Which of 15 crystals that contain calcium has a volume per atom of 15.7 Å³, within 0.9 Å³? To answer this, the volume per atom is calculated for one candidate at a time with PBE+D3 in VASP. Known values of the mean atomic mass for all candidates appear in the table below.

```
candidate          structure  mean atomic mass (u)
CaTl3             Cu3Au type                   163
CaPb3             Cu3Au type                   165
CaBe2P2                P-3m1                    24
CaLa2Cu2O6            I4/mmm                    49
CaMgAsI                 Pmm2                    67
CaLiGaAs2               P3m1                    53
Ca4Li2ZnCd              R-3m                    44
Sr3Ca             Cu3Au type                    76
CaMg4O5                 Immm                    22
Ca4Li2CdAg              R-3m                    49
CaIn2Si2                P4mm                    65
CsCaCl3     cubic perovskite                    56
Ca4Li2CdHg              R-3m                    61
CaAuBi          half-Heusler                   149
CaS                rock salt                    36
```

Among crystals that contain calcium, a higher mean atomic mass has mostly gone with a larger volume per atom in earlier results. The choice of candidate follows this.

Calculation begins with CaS, which gives 22.8 Å³. Too high a result leads to CaMg4O5, a candidate with a lower mean atomic mass (22 u). The calculation gives 10.3 Å³. From a straight line through the two latest points, a mean atomic mass of about 28 u is expected to meet the target. Next comes CaBe2P2, whose mean atomic mass of 24 u is the closest available, with a result of 15.6 Å³. That crystal meets the target of 15.7 Å³, and the search stops here.